## Locating a crystal with a given density among crystals that contain chromium

Which of 9 crystals that contain chromium has a density of 16.12 g/cm³, within 0.20 g/cm³? This is found by calculations with mBEEF in VASP 6.6.1, one candidate at a time. For each candidate, the mean atomic mass is known in advance. The values are as follows.

| candidate | structure | mean atomic mass (u) |
|---|---|---|
| VCr | CsCl type | 51 |
| Ta4CrRu3N4 | I4mm | 95 |
| CrCo2Ge | Heusler | 61 |
| Ta4Cr3RuN4 | I4mm | 86 |
| TaCrN | P4/nmm | 82 |
| CrPd4 | I4/m | 96 |
| VCrNi8 | P4/m | 57 |
| Ta2CrRuN2 | P4mm | 90 |
| Cr2Pd3Pt5 | Pm | 140 |

For crystals that contain chromium, earlier results indicate that mean atomic mass and density mostly rise together. The candidates are chosen with this in mind.

The first candidate is TaCrN. Its density comes out as 12.63 g/cm³. The value is too low. The next candidate, CrPd4, has a higher mean atomic mass (96 u). For it, 10.83 g/cm³ is obtained. The rule of thumb fails for CrPd4. Its result lies further from the target. The mean atomic mass alone is not enough. The search proceeds. Since the result falls short of the target, I choose Cr2Pd3Pt5, with a higher mean atomic mass of 140 u. It yields 16.06 g/cm³. This crystal is accordingly the one looked for, and no further crystals are examined.